### Matching a wanted lattice parameter a within crystals of the Cu3Au type

I searched 13 crystals of the Cu3Au type for a lattice parameter a of 3.7426 Å, with a tolerance of 0.0400 Å, calculating one candidate at a time with CHGNet 0.3.0 in the chgnet package.

For each candidate I already had the mean atomic mass, shown in this table.

```json
[
  {"candidate": "MgPd3", "mean atomic mass (u)": 85.89},
  {"candidate": "FeCo3", "mean atomic mass (u)": 58.16},
  {"candidate": "ScAl3", "mean atomic mass (u)": 31.48},
  {"candidate": "TaCo3", "mean atomic mass (u)": 89.44},
  {"candidate": "Cd3Pd", "mean atomic mass (u)": 110.91},
  {"candidate": "TiCo3", "mean atomic mass (u)": 56.17},
  {"candidate": "ZnAg3", "mean atomic mass (u)": 97.25},
  {"candidate": "YIn3", "mean atomic mass (u)": 108.34},
  {"candidate": "GaFe3", "mean atomic mass (u)": 59.31},
  {"candidate": "Ni3Sn", "mean atomic mass (u)": 73.70},
  {"candidate": "LaPd3", "mean atomic mass (u)": 114.54},
  {"candidate": "AuPt3", "mean atomic mass (u)": 195.55},
  {"candidate": "GdSn3", "mean atomic mass (u)": 128.34}
]
```

I chose the next candidate using a trend from earlier results: for crystals of the Cu3Au type, a higher mean atomic mass mostly means a larger lattice parameter a.

The first run, on MgPd3, gives 3.9743 Å.

This is too high, so a crystal with a lower mean atomic mass is next: GaFe3, with 59.31 u. It gives 3.6336 Å.

A straight line through the last two results puts the target at a mean atomic mass of about 67.81 u. Of the candidates left, Ni3Sn comes nearest with 73.70 u, and it gives 3.7288 Å.

This crystal is the one I was searching for.